We sought the pressure at which the band gap of InP (wurtzite) reaches 1.37 eV, within 0.01 eV, using GLLB-SC calculations in GPAW. The crystal structures used in these calculations had previously been relaxed at the PBE level. Runs can be carried out only at 0, 0.5, 1 and 1.5 GPa, with no intermediate settings.

The first run, at 0 GPa, gives 1.25 eV. With the first run placed at one end of the range of settings and its result too low, all remaining candidates lie on a single side. Among them, 1 GPa comes next, and it gives 1.37 eV. This value is within the tolerance, so the search ends after two runs.